## Films with (110) faces with a prescribed density of states near the Fermi level

Among 14 films with (110) faces, we look for one with a density of states near the Fermi level of 1.186 states/eV per atom, to within 0.030 states/eV per atom. Candidates are calculated one after another with PBEsol in the unnamed plane-wave code. For each candidate, the mean nearest-neighbour distance is already available from previous calculations:

| candidate | crystal structure | film | mean nearest-neighbour distance (Å) |
|---|---|---|---|
| TiSi(110) | Pnma | 4.7 Å | 2.457 |
| AlPt5Si4(110) | – | 8 Å, Al at the surface | 2.361 |
| MnFe3(110) | P4/mmm | 7.8 Å | 2.383 |
| Al13Co6Ni3Ag2Ir6(110) | – | 8 Å, Ag at the surface | 2.450 |
| Pt5Si4Ge(110) | – | 8 Å, Ge at the surface | 2.362 |
| PtSi(110) | Pnma | 6.1 Å | 2.352 |
| RuO2(110) | rutile | 15.8 Å | 1.921 |
| Fe(110) | bcc | 7.9 Å | 2.396 |
| Ta2CN(110) | Cmc2_1 | 12.4 Å | 2.162 |
| Nb8Sn(110) | I4/mmm | 13.9 Å | 2.777 |
| Al5Co2NiIr2(110) | P2/m | 10.6 Å | 2.433 |
| TiAlCoRu(110) | F-43m | 8.3 Å | 2.463 |
| Al13Co6Ni3Pt2Ir6(110) | – | 8 Å, Pt at the surface | 2.439 |
| Al13Co6Ni3Ir6Si2(110) | – | 8 Å, Si at the surface | 2.383 |

Earlier results for films with (110) faces show that those with a larger mean nearest-neighbour distance mostly have a higher density of states near the Fermi level. This guides the choice of the next candidate.

1. We start with Ta2CN(110). The result is 0.487 states/eV per atom.
2. Since the value is below the target, we move to a larger mean nearest-neighbour distance and take TiAlCoRu(110), whose mean nearest-neighbour distance is 2.463 Å. The result is 0.558 states/eV per atom.
3. Too low. Next is a crystal with a larger mean nearest-neighbour distance, namely Nb8Sn(110) (2.777 Å), which gives 1.197 states/eV per atom.

This crystal meets the target 1.186 states/eV per atom within the tolerance, so it is the one sought. The search ends after three runs.